Searching crystals that contain aluminium for a wanted shear modulus

The aim is to find, among 12 crystals that contain aluminium, a crystal whose shear modulus is 128 GPa within 5 GPa. We calculate one candidate after another, using PET-MAD-S 1.6+D3(BJ) in UPET.

Before starting, we gather the mean nearest-neighbour distances of the candidates from earlier calculations, as shown in the table below.

```
candidate     structure  mean nearest-neighbour distance (Å)
Al2GaB3P6            Cm                                 2.07
AlPSe2S2            P-4                                 2.15
Al7InAs2P6           C2                                 2.38
YSc2Al3N6          P2/m                                 2.05
Y2AlGa3In2N8         Pm                                 2.00
AlGaAg2S4           I-4                                 2.33
Al6Sb3As2P           Cm                                 2.48
NbAlAs2Br2           Pm                                 2.50
AlGa2Sb3          I-4m2                                 2.65
YAlGaN3              Cc                                 1.95
Sc4AlGaN6          Pmmm                                 2.13
AlN            wurtzite                                 1.88
```

Earlier results for crystals that contain aluminium show that those with a larger mean nearest-neighbour distance mostly have a lower shear modulus, and we use this to guide the choice.

Al6Sb3As2P goes first, with a shear modulus of 32 GPa. Since this falls short, the next candidate should have a smaller mean nearest-neighbour distance. We take Y2AlGa3In2N8, with 2.00 Å, and get 55 GPa. Too low, so we move to a smaller mean nearest-neighbour distance and try AlN (1.88 Å). Its result is 127 GPa. This crystal meets the target of 128 GPa within the tolerance, which ends the search after three runs.